The aim is to find, among 8 crystals of space group R3m, a crystal whose minimum direct gap is 1.622 eV within 0.060 eV. Each candidate is calculated in turn with LDA in FLEUR. The structures used here had earlier been relaxed with PBE+D3(BJ). The mean atomic mass of each candidate is already known:

| candidate | mean atomic mass (u) |
|---|---|
| YBiTe3 | 136.1 |
| Bi2Te2S | 141.0 |
| Zn2AsI | 83.1 |
| Bi2TeSeS | 131.3 |
| MoAsF | 63.3 |
| MoAsBr | 83.6 |
| In2BrN | 80.9 |
| Zr2BrN2Cl | 54.3 |

For crystals of space group R3m, earlier results show that the minimum direct gap is mostly smaller when the mean atomic mass is higher, so the next candidate is chosen with that in mind.

First up is Zr2BrN2Cl, with a result of 2.015 eV.

Too high, so the search moves to a higher mean atomic mass. In2BrN, at 80.9 u, gives 0.554 eV.

Linear estimate from the last two results: a mean atomic mass of about 61.5 u. The closest remaining candidate is MoAsF, at 63.3 u, giving 1.269 eV.

No untried candidate has a mean atomic mass between 54.3 u and 63.3 u, which is where the results so far and the search rule put the wanted crystal. The search therefore stops. Its closest result was 1.269 eV, for MoAsF.